This search looks among 12 crystals of space group P-43m that contain tin for a formation energy of -0.7564 eV/atom within 0.0600 eV/atom. Each candidate is calculated in turn with r2SCAN in the unnamed code.

Earlier calculations already provide mean nearest-neighbour distance for all candidates, summarised in this table.

```
candidate	mean nearest-neighbour distance (Å)
Zr4NiPd3Sn4	2.69
Si3Sn5	2.65
Sc4Au4GeSn3	2.76
Si3SnC4	1.94
Sn5C3	2.33
Ge3Sn4C	2.43
SiGe4Sn3	2.52
Sn7C	2.51
GeSn4C3	2.28
Cu4Sn4AsP3	2.68
Y4Pt4GeSn3	2.83
Sc4Au4Ge3Sn	2.71
```

For crystals of space group P-43m that contain tin, earlier results indicate that formation energy mostly falls where mean nearest-neighbour distance is larger. The search uses this to pick candidates.

For the first candidate, Si3Sn5, the formation energy comes out at 0.1406 eV/atom.

Too high. Next is Y4Pt4GeSn3, whose mean nearest-neighbour distance of 2.83 Å is larger, with a result of -1.0980 eV/atom.

Joining the last two results by a straight line gives a mean nearest-neighbour distance of about 2.78 Å. Sc4Au4GeSn3, with 2.76 Å, is nearest among those left and yields -0.8354 eV/atom.

Next, Sc4Au4Ge3Sn is chosen, since its mean nearest-neighbour distance of 2.71 Å lies nearest to the 2.74 Å given by a straight line through the last two results. It gives -0.7951 eV/atom.

Here the result is within the tolerance around the target -0.7564 eV/atom, so this is the crystal sought.